r2SCAN calculations with VASP locate the thickness of a film with (110) faces giving V2CN (P4/mmm) a density of states near the Fermi level of 0.676 states/eV per atom (tolerance 0.010 states/eV per atom). Before these calculations, each structure was relaxed with PBE. The accessible settings are restricted to 4.1, 6.2, 8.3 and 10.3 Å.

At 6.2 Å, the result is 0.866 states/eV per atom. This is too high, and one run does not show the direction, so a second run follows at 8.3 Å. It gives 0.776 states/eV per atom. Continuing beyond the last setting to 10.3 Å gives 0.680 states/eV per atom. This satisfies the tolerance, and the search is complete after three runs.